### Searching crystals that contain oxygen for a wanted band gap

Take 10 crystals that contain oxygen. We look for a band gap of 3.6 eV, with a tolerance of 0.2 eV. We calculate one crystal after another with PBEsol+D3 in GPAW 26.7.0. Before these calculations, the crystal structures had been relaxed. The method for that was PBE.

For each candidate, the mean atomic mass is already known. Here it is:

| candidate | structure | mean atomic mass (u) |
|---|---|---|
| SiO2 | P6_222 | 20.0 |
| LiInO2 | P4/mmm | 38.4 |
| BaNa2MgPNO8 | P3 | 27.2 |
| Li4Te6CO | P-62m | 68.4 |
| Mg2Al3GaO8 | C2/m | 23.4 |
| SiSb2O7 | P6_3/m | 38.4 |
| MgZn2O3 | Cm | 33.8 |
| BaNa2MgP2O8 | P-3 | 28.4 |
| LaAgO2 | P-6m2 | 69.7 |
| AlGaIn2O6 | Cm | 42.2 |

Among crystals that contain oxygen, earlier results link the two properties. A higher mean atomic mass mostly comes with a smaller band gap. That guides the next choice.

First up is LiInO2, which gives 0.0 eV. Below target. We go to Mg2Al3GaO8, with its lower mean atomic mass of 23.4 u, and get 3.7 eV. This is close enough to 3.6 eV. So this crystal is the one we wanted.